**Data for LiGaS2 (Pna2_1): band gap against thickness of a film with (010) faces**

At which thickness of a film with (010) faces does the band gap of LiGaS2 (Pna2_1) reach 2.992 eV, within 0.010 eV? This is determined by calculations with LDA in VASP 6.6.1. Prior to these calculations, all structures were relaxed with PBEsol. No settings other than 3.9, 7.9, 11.8 and 15.8 Å were considered in the calculations.

First, a run at 11.8 Å is performed, giving 2.777 eV.

The value is too low. Since one run does not show which way to go, a second run is made at 7.9 Å. It gives 2.783 eV.

Since the target was approached but not reached, the setting is moved further, to 3.9 Å. This gives 2.994 eV.

The deviation from the target is within the tolerance. The search was therefore closed.

A complete record of the runs, arranged in the order in which they were made, is given in the table below.

| thickness (Å) | band gap (eV) |
|---|---|
| 11.8 | 2.777 |
| 7.9 | 2.783 |
| 3.9 | 2.994 |